# Selecting from crystals of space group R32 by band gap

Among 11 crystals of space group R32, which reaches a band gap of 4.9 eV to within 0.2 eV? Calculations with SIESTA at the WC level, one crystal at a time, decide it. Prior to these runs, each structure was relaxed with PBEsol. Each candidate with its known mean atomic mass:

| candidate | mean atomic mass (u) |
|---|---|
| YGa2InO6 | 43.9 |
| YInFe2O6 | 41.1 |
| LaSc3B4O12 | 25.5 |
| ScInO3 | 41.6 |
| AlInS3 | 47.6 |
| AlInO3 | 38.0 |
| BaAl2SnO6 | 40.6 |
| YAl2InO6 | 35.4 |
| Co2NiRh3 | 80.9 |
| Al3GaO6 | 24.7 |
| YSc2InO6 | 39.0 |

The choice is guided by earlier results for crystals of space group R32: where the mean atomic mass is higher, the band gap is mostly smaller.

Starting with AlInS3, the band gap comes out as 1.5 eV. Below the target, hence Al3GaO6 next, whose mean atomic mass of 24.7 u is lower. Result: 4.8 eV. The target, 4.9 eV, is met within tolerance, so the search ends with this crystal after two runs.